This search goes through 12 crystals that contain sulfur to find one with a maximum zone-centre phonon frequency without LO shift of 467.48 cm⁻¹, within 7.00 cm⁻¹. The maximum zone-centre phonon frequency without LO shift is calculated for one candidate at a time, using rev-vdW-DF2 in CP2K. Here is the volume per atom of each candidate, taken from earlier calculations.

| candidate | structure | volume per atom (Å³) |
|---|---|---|
| ZrSnSe2S2 | P2/m | 24.785 |
| VS2 | CdI2 type | 16.839 |
| HfSeS | P2/m | 23.626 |
| Pb2SeS | R-3m | 29.099 |
| GaAuS2 | I-42d | 21.603 |
| PtSnS4 | P-3m1 | 20.856 |
| HfMoS4 | P-6m2 | 19.514 |
| PtS | P4_2/mmc | 18.843 |
| SiS2 | Ibam | 24.169 |
| ZnPb3Se3S | R3m | 32.606 |
| MoSeS | P-3m1 | 19.577 |
| TaPtSnS6 | P3m1 | 20.381 |

Earlier results for crystals that contain sulfur show that those with a larger volume per atom mostly have a lower maximum zone-centre phonon frequency without LO shift. We use that to pick the next candidate.

Starting with TaPtSnS6, we get 361.47 cm⁻¹.

That is too low. The next candidate, PtS, has a smaller volume per atom (18.843 Å³) and gives 468.91 cm⁻¹.

This crystal meets the target of 467.48 cm⁻¹ within the tolerance, and the search ends.